## Tuning the electronic permittivity of RbH (rock salt) through the share of Rb replaced by Cs

Our task concerns RbH (rock salt). We look for the share of Rb replaced by Cs at which its electronic permittivity is 3.04, within 0.02. The calculations use PBEsol and run in VASP 6.6.1. Keep in mind that only a few settings are available. They are 0, 25, 50, 75 and 100 %.

The first run is at 0 %. It gives 2.96.
A result that is too low at the outermost setting leaves only one direction open. The subsequent run therefore used 25 %, for which the value was 3.04.
We have hit the target within the tolerance. The search is over.